# Dependence of the strain normal to the plane of HfCd4SnO8 (P2/m) on biaxial strain in the (010) plane

At which biaxial strain in the (010) plane does the strain normal to the plane of HfCd4SnO8 (P2/m) come to 0.47 %, within a tolerance of 0.07 %? This is established through calculations with PBE using VASP. For this purpose, computations are limited to the values -1, -0.5, +0.5 and +1 %.

The first run, at -1 %, gives 0.67 %.

It is known that a crystal that is stretched in a plane usually gets thinner across it. As the value at this stage is too high, the search proceeds to +0.5 %, which gives -0.31 %.

Drawing a straight line through the two most recent runs gives an estimate of about -0.69 %. Of the available settings, -0.5 % lies nearest, and the run there gives 0.33 %.

Although the results for the adjacent settings -1 % and -0.5 % enclose the target of 0.47 %, both lie outside the tolerance. Of the two, -0.5 % gives the closer value, 0.33 %. On a linear interpolation the target would be reached at about -0.71 %.

The runs described above are listed in the following table in the order in which they were carried out.

| strain (%) | normal strain (%) |
|---|---|
| -1 | 0.67 |
| 0.5 | -0.31 |
| -0.5 | 0.33 |